Searching films that contain zinc for a chosen electron affinity

Using PBEsol in CP2K 2026.2, we calculate the electron affinity of 13 films that contain zinc one at a time until one reaches 3.34 eV, within 0.06 eV. The calculations start from crystal structures that r2SCAN has already relaxed. From earlier calculations, each candidate has the following band gap:

\begin{tabular}{lrrr}
\hline
candidate & crystal structure & film & band gap (eV) \\
\hline
InGaZnO4(11-20) & R3m & 6.6 Å & 1.520 \\
ZnSi2SnO6(001) & C2/c & 10.2 Å & 2.823 \\
ZnCd2Hg3Te3S3(010) & Cm & 6.5 Å & 0.960 \\
Zn3SeS2(11-20) & P3m1 & 5.8 Å & 2.232 \\
CaZn2P2(11-20) & P-3m1 & 8.0 Å & 1.284 \\
Zn3TeSeS(100) & Imm2 & 4.0 Å & 1.878 \\
MgZnO2(11-20) & R3m & 6.5 Å & 1.860 \\
MgZnTe2(11-20) & P3m1 & 6.6 Å & 2.286 \\
Zn4SeS3(11-20) & P3m1 & 7.7 Å & 2.444 \\
ZnSe(10-10) & P6\_3mc & 3.5 Å & 2.076 \\
Zn2CdO3(110) & I4/mmm & 9.0 Å & 0.189 \\
MgZn4S5(11-20) & R3m & 5.8 Å & 2.647 \\
MgZn2O3(010) & Imm2 & 9.7 Å & 1.663 \\
\hline
\end{tabular}

Earlier results on films that contain zinc point to a trend: where the band gap is larger, the electron affinity is mostly smaller. This trend guides the choice. The first candidate is Zn2CdO3(110). It gives 4.82 eV. Too high. A larger band gap should help, so we try Zn3TeSeS(100) (1.878 eV) and get 3.33 eV. The result lies within the tolerance of the target, which makes this the crystal we seek.